Aim of this series: pick out, from 12 crystals of three elements, a crystal with a volume per atom of 12.544 Å³ within 0.600 Å³, calculating one candidate at a time with r2SCAN in VASP 6.6.1. The table gives the known mean atomic mass of every candidate.

```
candidate,structure,mean atomic mass (u)
TiGeO3,Amm2,33.70
KIn6Ag4,P-6m2,105.41
Al2InAs3,Imm2,65.59
GaPO4,Pnma,27.45
LuTaO4,Pc,69.99
CuAg2Sn,Heusler,99.50
Mg4Cl5F3,P-43m,27.62
NbWSi4,Amm2,64.85
YAlAu,half-Heusler,104.29
SrCuO2,P4/mmm,45.79
YbMg2Sb2,P-3m1,93.04
B4PN3,Amm2,14.53
```

Previous results for crystals of three elements had shown that the volume per atom was mostly larger where the mean atomic mass was higher. This was used to pick candidates. First candidate: GaPO4. Its volume per atom came out as 10.549 Å³. The last result was below the target. Next was SrCuO2, chosen for its higher mean atomic mass of 45.79 u, and it gave 13.236 Å³. Fitting a straight line to the last two results pointed to a mean atomic mass of about 41.07 u. Next was TiGeO3, with 33.70 u, the nearest available. Result: 12.169 Å³. Its result lay within the tolerance, so this was the crystal looked for. The search ended after three runs.